Which of 13 crystals of four elements has an elastic constant C33 of 495.49 GPa, within 10.00 GPa? We calculated the elastic constant C33 one candidate at a time with PBEsol in VASP 6.6.1. Earlier calculations provide the volume per atom for the candidates, as summarised in the table.

```
candidate           volume per atom (Å³)
RbScHf2O6 (P4/mmm)                 14.69
TiAlCoPt (P4mm)                    13.55
La2SnPbO6 (R-3)                    15.88
LaScInN3 (I4mm)                    14.18
AlGa3SbAs3 (P3m1)                  24.29
SiGe4SnN8 (R3m)                    10.21
TiAlCoRh (P4mm)                    12.94
MgCd3Te2Se2 (P3m1)                 30.93
Y2AlGaO6 (P-6m2)                   11.98
NaTi2BiO6 (P4/mmm)                 11.51
TaPbNO2 (P4/mmm)                   13.24
Sc2GaInO6 (P-3m1)                  12.18
CsMo2BiO8 (P-3m1)                  21.79
```

In earlier results for crystals of four elements, the elastic constant C33 was mostly lower where the volume per atom was larger. The search uses this as a guide.

The search began with MgCd3Te2Se2, with a result of 71.90 GPa.

Too low, so a smaller volume per atom was needed next. Sc2GaInO6, with a volume per atom of 12.18 Å³, yields 264.62 GPa.

The result is under the target, so the next choice was NaTi2BiO6, with its smaller volume per atom of 11.51 Å³. It gives 329.78 GPa.

Since the result is too low, we chose SiGe4SnN8, whose volume per atom is smaller at 10.21 Å³, and obtained 501.07 GPa.

The target, 495.49 GPa, is thus matched within the tolerance, and the search ends with this crystal after four runs.